Which of 12 crystals of space group C2/m has a mean nearest-neighbour distance of 2.0186 Å, within 0.0300 Å? The mean nearest-neighbour distance is calculated with r2SCAN in VASP for one candidate at a time.

The mean atomic mass of each candidate is already known:

```
candidate    mean atomic mass (u)
Hf2TaWC4                    96.23
NaCu7O4                     44.32
BiS2                        91.03
NiCuPd2Sn4                 101.24
ZrHf5N6                     88.98
Mg3SnPb2Se6                 89.99
Mg6CdHgF16                  31.78
Ge8Se5S3                    67.00
Cd5HgTe6                   127.35
Ti3V3C2N4                   31.37
TiPt2SnS8                   67.77
ZrTi2MoSi4                  49.41
```

Among crystals of space group C2/m, a higher mean atomic mass mostly goes with a larger mean nearest-neighbour distance, according to earlier results. The search uses this.

1. ZrTi2MoSi4 is calculated first: 2.5171 Å.
2. Above target. Ti3V3C2N4, whose mean atomic mass is lower at 31.37 u, gives 2.0338 Å.

This crystal matches the target of 2.0186 Å. The search ends after two runs.